# Picking a crystal by its band gap from crystals that contain tin

One of 11 crystals that contain tin is wanted whose band gap is 3.6 eV within 0.1 eV. The band gap comes from PBE+SOC runs in VASP, one crystal per run. Structures were relaxed beforehand with PBEsol. The mean atomic mass of each candidate is already known:

```
candidate	mean atomic mass (u)
Sr2ZrSnO6 (I4/m)	48.1
NbSiSnC (Pmm2)	62.9
SnO2 (rutile)	50.2
SiSn (P3m1)	73.4
Ge2SnO6 (C2)	40.0
ZrSiSnC (Pmm2)	62.5
SiGe2Sn (P-4m2)	73.0
SiGeSnC3 (Cm)	42.6
Cd2Sn2SeS3 (Cm)	79.7
Ti2SnO6 (C2)	34.5
Ge9Sn (Imm2)	77.2
```

Guide for the choice: in earlier results for crystals that contain tin, the band gap was mostly smaller where the mean atomic mass was higher. We start with Cd2Sn2SeS3 and obtain 0.2 eV. Since that is too low, SiGeSnC3, with a lower mean atomic mass of 42.6 u, is next. Result: 1.0 eV. The value falls short of the target, so the next candidate has a lower mean atomic mass. Ti2SnO6, at 34.5 u, gives 3.7 eV. That is the crystal sought. Search complete after three runs.